Matching a wanted band gap among crystals of four elements

Can one of 9 crystals of four elements reach a band gap of 2.83 eV? A match within 0.10 eV counts. We test candidates one after another with rVV10, run in VASP. The atom positions and cell shapes come from an earlier relaxation with r2SCAN.

For each candidate, the table shows its known mean atomic mass.

```
candidate            mean atomic mass (u)
Ca3Ag3AsP2 (P-62c)                   64.5
Cd2Ge2I3N3 (R3)                      79.3
HfTa2Nb2Si5 (R3m)                    86.7
LuScAl2O6 (P2_1/c)                   37.0
Sr2TiSnO6 (P4/mmm)                   43.8
Ti4PdPt3Sn4 (P-43m)                 113.2
AlAuTeSe (P4mm)                     107.6
LaScAl2O6 (P-3m1)                    33.4
Ba3MgNb2O9 (P-3m1)                   51.1
```

Earlier results give a useful hint, at least for crystals of four elements. The mean atomic masses and band gaps mostly move in opposite directions. So a candidate with a higher mean atomic mass likely has a smaller band gap.

We start with AlAuTeSe. The result is 0.00 eV. That is too low. So the next crystal should have a lower mean atomic mass. We pick Ba3MgNb2O9, with 51.1 u. It gives 2.89 eV. That is close enough to 2.83 eV. The search among the crystals ends here.